### Finding the biaxial strain in the (010) plane that gives Zn3SeS2 (Imm2) a chosen density

This page records a search for the biaxial strain in the (010) plane at which the density of Zn3SeS2 (Imm2) comes to 4.50 g/cm³, with a tolerance of 0.01 g/cm³. All runs use Stillinger-Weber in LAMMPS 22 Jul 2025. Any answer must be taken from the settings that can actually be run, which are -3, -2, -1 and 0 %.

Starting at -3 %, the result is 4.63 g/cm³. So far the result is too high, and we know that stretching a crystal usually lowers its density. That points to -1 % as the next setting. It gives 4.52 g/cm³. That was a move in the right direction, though not far enough, so we go on to 0 %, which gives 4.47 g/cm³. None of the available settings is within the tolerance. The target, 4.50 g/cm³, falls between the results for -1 % and 0 %, and these two are neighbours. Of the two, -1 % is closer, with 4.52 g/cm³. Drawing a straight line between the two results gives about -0.6 % for the target.